**Screening crystals that contain indium for a given effective electron mass**

Which of 10 crystals that contain indium has an effective electron mass of 0.214 mₑ, within 0.020 mₑ? We answer this by calculating the effective electron mass of one candidate after another with PBE in Quantum ESPRESSO 7.5. Earlier calculations give the minimum direct gap for every candidate, as listed in the following table.

```
candidate          minimum direct gap (eV)
MgZnIn4O8 (F-43m)                     1.53
YScInN3 (P3m1)                        2.06
InNO4 (P3_221)                        1.92
Rb6AlInO6 (Cm)                        1.93
AlIn4P5 (I-4)                         0.92
CsInSO (Pmm2)                         0.50
Y2In3BN6 (Cm)                         0.49
ScInN2 (P-4m2)                        1.85
AlGa3In2N6 (P3m1)                     0.53
Y2ScInO6 (R3)                         3.82
```

Earlier results for crystals that contain indium show that those with a larger minimum direct gap mostly have a larger effective electron mass. This guides the choice of candidates. We start with Rb6AlInO6, which gives 0.406 mₑ. This is above the target, so a crystal with a smaller minimum direct gap is next: AlGa3In2N6, with 0.53 eV. It gives 0.106 mₑ. Linear estimation from the last two results points to a minimum direct gap of about 1.03 eV. We take AlIn4P5, whose minimum direct gap of 0.92 eV is the closest available, and obtain 0.074 mₑ. The result for AlIn4P5 moved away from the target, against the rule of thumb, so the minimum direct gap is not the only factor. The search continues. To raise the result, we select InNO4, with a larger minimum direct gap of 1.92 eV. Its value is 0.333 mₑ. A straight line through the two most recent results meets the target at a minimum direct gap near 1.46 eV. The nearest remaining candidate, MgZnIn4O8 with 1.53 eV, gives 0.207 mₑ. With a result matching 0.214 mₑ, this crystal is the one sought, identified after five runs.